Among 9 crystals with the cubic perovskite structure, which one has a mean nearest-neighbour distance of 3.00 Å, within 0.03 Å? vdW-DF-cx calculations in SIESTA 5.4.2 are run for one candidate at a time.

Candidates and their known mean atomic mass:

| candidate | mean atomic mass (u) |
|---|---|
| KHgCl3 | 69.21 |
| BaTaO3 | 73.26 |
| SrSnO3 | 50.87 |
| LaCuO3 | 50.09 |
| CsPbI3 | 144.16 |
| BaScO3 | 46.06 |
| LaAuO3 | 76.78 |
| CsNbSe3 | 92.55 |
| LaAgO3 | 58.96 |

Earlier results for crystals with the cubic perovskite structure show that a higher mean atomic mass mostly goes with a larger mean nearest-neighbour distance. This guides the choice. LaCuO3 is calculated first. It gives 2.08 Å. That is too low. So the next candidate has a higher mean atomic mass: CsNbSe3, with 92.55 u. It gives 2.78 Å. Below the target. A higher mean atomic mass is needed, so CsPbI3 comes next, with 144.16 u. Its result is 3.41 Å. Status: no match. Expected mean atomic mass range: 92.55 u to 144.16 u, from the results so far and the search rule. Untried candidates in this range: none. Closest result: CsNbSe3, with 2.78 Å.